## CoRu (C2/m): finding the strain along [010] under uniaxial stress that gives the wanted volume per atom

We calculate the volume per atom of CoRu (C2/m) with PBE in GPAW at several values of the strain along [010] under uniaxial stress, and stop when it reaches 12.313 Å³ within 0.006 Å³. We restrict the search to 0, +0.75, +1.5 and +2.25 %, since the setup allows runs at these settings only.

At 0 %, the first calculation yields 12.271 Å³.

The current value is too low, and stretching a crystal usually gives it more volume. The next run therefore uses +1.5 % and returns 12.348 Å³.

By a linear estimate, the target lies at about +0.82 %. The run at +0.75 %, the nearest available setting, gives 12.310 Å³.

This lies within the tolerance, and the search closes after three runs.